This example shows how to search 8 films that contain chlorine for an ionisation energy of 6.06 eV, to within 0.07 eV, by calculating the ionisation energy of one candidate at a time with SCAN in VASP 6.6.1. The crystal structures used here had already been relaxed with PBE, which is a different method.

From earlier calculations we already know the band gap of each candidate:

| candidate | crystal structure | film | band gap (eV) |
|---|---|---|---|
| Cs6IClO2(11-20) | P-6m2 | 16.2 Å | 1.614 |
| Rb2TiCl6(111) | Fm-3m | 17.7 Å | 2.518 |
| Cd2P3Cl(001) | C2/c | 11.3 Å | 0.230 |
| CsCl(110) | rock salt | 22.5 Å | 4.849 |
| RbNaICl(110) | P4mm | 12.9 Å | 4.471 |
| CsNaCl2(11-20) | R-3m | 8.9 Å | 5.126 |
| KCl(110) | rock salt | 13.5 Å | 5.059 |
| BaBrCl(100) | P4/nmm | 7.4 Å | 5.266 |

Among films that contain chlorine, a larger band gap has mostly gone with a higher ionisation energy in earlier results, and this helps us decide what to try next. First, Cd2P3Cl(001): the calculation gives 5.34 eV. Since the value is too low, we look for a larger band gap. Cs6IClO2(11-20) has 1.614 eV, and its result is 2.30 eV. The result for Cs6IClO2(11-20) has moved away from the target, against the rule of thumb, so band gap is not all that counts. We carry on with the search. We are below the target, so we go to CsNaCl2(11-20), whose band gap is larger at 5.126 eV. This gives 6.19 eV. A linear estimate from the last two results suggests a band gap of about 5.009 eV. Among those left, KCl(110) is nearest at 5.059 eV. Its result is 6.12 eV. That is close enough to the target of 6.06 eV, so the search ends with this crystal.